**How the strain along [0001] under uniaxial stress changes the band gap of Ga2InN3 (R3)**

Which strain along [0001] under uniaxial stress gives Ga2InN3 (R3) a band gap of 0.707 eV? We accept any result within 0.008 eV. To find out, we run PBEsol calculations in VASP. Keep in mind that only a few settings are available. They are -0.8, 0, +0.8 and +1.6 %.

Our starting point is 0 %. There the calculation gives 0.820 eV.

The target is lower than this. With only one run, the direction is unknown. So we also calculate at -0.8 %, which yields 0.869 eV.

Draw a straight line through the last two runs. It reaches the target at about +1.84 %. The nearest available setting is +1.6 %, which gives 0.712 eV.

We have hit the target within the tolerance. The search is over.